### Finding the strain along [001] under uniaxial stress that gives Ni3Cu3Sn2 (Pm) the wanted volume per atom

Goal: the strain along [001] under uniaxial stress that brings the volume per atom of Ni3Cu3Sn2 (Pm) to 13.861 Å³, within 0.007 Å³. Each run is a calculation with PBE in CP2K. The setup allows runs at -3, -2, -1 and 0 %, with no settings in between or beyond these.

The run at −3 % comes out at 13.814 Å³.

The value so far is too low. Since stretching a crystal usually gives it more volume, the next run moves to −2 %, which gives 13.863 Å³.

This meets the target of 13.861 Å³ within the tolerance, which ends the search.

By interpolation, the value would be exactly 13.861 Å³ near −2.04 %.